This search goes through 12 crystals of three elements, calculating the effective hole mass of each in turn with TASK in GPAW, until one reaches 1.054 mₑ within 0.030 mₑ. All crystal structures had been relaxed with HSE06 before these calculations. The minimum direct gap of each candidate is known from earlier calculations, as listed below.

| candidate | minimum direct gap (eV) |
|---|---|
| AlAgS2 (P3m1) | 3.2 |
| NaAsSe2 (R3m) | 1.9 |
| LiAsSe2 (R3m) | 1.7 |
| BaSr3O4 (Pm-3m) | 4.0 |
| Ca2HfO4 (I4/mmm) | 5.2 |
| Ba5TeSe4 (I4/m) | 3.4 |
| Sr3CaO4 (Pm-3m) | 5.0 |
| GaCuSe2 (I-42d) | 1.0 |
| Ca5TeSe4 (I4/m) | 3.7 |
| YInS2 (R3m) | 2.9 |
| ScInS2 (R3m) | 2.2 |
| Mg5TeSe4 (I4/m) | 3.9 |

Earlier results for crystals of three elements show that those with a larger minimum direct gap mostly have a larger effective hole mass. This guides the choice.

For Mg5TeSe4, the first candidate, the effective hole mass is 0.470 mₑ.

With the value too low, Ca2HfO4 is tried next for its larger minimum direct gap of 5.2 eV. Result: 1.439 mₑ.

From the last two results, a straight line points to a minimum direct gap near 4.7 eV. Running Sr3CaO4, at 5.0 eV, gives 1.047 mₑ.

This crystal is the one sought, matching 1.054 mₑ. The search ends after three runs.